Which of 12 crystals of space group Pm that contain oxygen has a density of 5.4 g/cm³, within 0.3 g/cm³? To answer this, the density is computed with PBEsol, using VASP, for one candidate at a time. The mean atomic mass of each candidate is already known and is listed in the table below.

```
candidate    mean atomic mass (u)
KNbO3                        36.0
ZrHfTa2O8                    63.3
MgHg3O4                      86.3
Li2H2SO                      10.7
Na2H2SO                      16.0
BeSiCO                       16.3
ZnBe3TeO3                    33.5
Na2TeH2O                     31.9
CdPbS2O6                     48.0
K2H2SO                       21.4
Mg2Zn3Cd3O8                  44.4
BaTi2PbO6                    53.6
```

Earlier results for crystals of space group Pm that contain oxygen indicate that the mean atomic mass and the density mostly rise together. Candidates with a higher mean atomic mass are therefore expected to have a higher density.

1. The calculation for Na2TeH2O, the first candidate, gives 3.0 g/cm³.
2. The value falls short of the target. The next choice is BaTi2PbO6, which has a higher mean atomic mass of 53.6 u, and the calculation gives 7.1 g/cm³.
3. The last two results, joined by a straight line, indicate a mean atomic mass of about 44.6 u. The next candidate is therefore Mg2Zn3Cd3O8, whose mean atomic mass of 44.4 u is closest, and the calculation gives 5.5 g/cm³.

This crystal meets the target of 5.4 g/cm³ within the tolerance, and the search ends after three runs.